Among 14 crystals of four elements, a crystal with a maximum zone-centre phonon frequency without LO shift of 627.5 cm⁻¹, within 30.0 cm⁻¹, was sought by calculating the maximum zone-centre phonon frequency without LO shift of one candidate after another with PBE in Quantum ESPRESSO.

Values of the bulk modulus from earlier calculations are available for all candidates and are given in the table.

```
candidate   structure  bulk modulus (GPa)
Li2WGeO6          R-3              160.37
BaIn2SbP       P6_3mc               37.27
YAlGaN3            Cm              155.06
Ca2Zn2SeS3       P3m1               45.96
AlGa2As2P        Imm2               68.61
BaSrTeO        P4/mmm               38.47
SrTi2PbO6        P4mm               75.29
CsTlIBr        P4/mmm               11.13
Li4PbSe2I2     P4/mmm               23.30
CsTlICl          P4mm                9.58
BeCdSeS          P3m1               56.77
Li2AlGaO4        C2/m              132.18
MgZn2CdS4        P3m1               61.49
Y2ScAlN4          R3m              179.02
```

In earlier results for crystals of four elements, the bulk modulus and the maximum zone-centre phonon frequency without LO shift mostly rise together, and this relation guided which candidate came next.

1. The first candidate is BaIn2SbP, whose maximum zone-centre phonon frequency without LO shift comes out as 222.8 cm⁻¹.
2. As the value is below the target, Li2AlGaO4 is chosen next for its higher bulk modulus of 132.18 GPa, and it gives 621.2 cm⁻¹.

This crystal is therefore the one that was sought, and the search ended there.